Our aim was to locate the biaxial strain in the (111) plane at which ZnS (zinc blende) has a density of 4.17 g/cm³, allowing a deviation of 0.01 g/cm³, and we did this through a series of PBEsol calculations in Quantum ESPRESSO 7.5. Our runs are restricted to -0.5, 0, +0.5 and +1 %, which means any answer must come from among these points.

The first run, at -0.5 %, gave 4.25 g/cm³. The value obtained so far was too high, and since stretching a crystal usually lowers its density, the search moved to +0.5 %, which gave 4.19 g/cm³. The last two runs, joined by a straight line, point to about +0.83 %. At +1 %, the nearest setting we could use, the calculation gave 4.17 g/cm³. Since this is within the tolerance, the search was complete.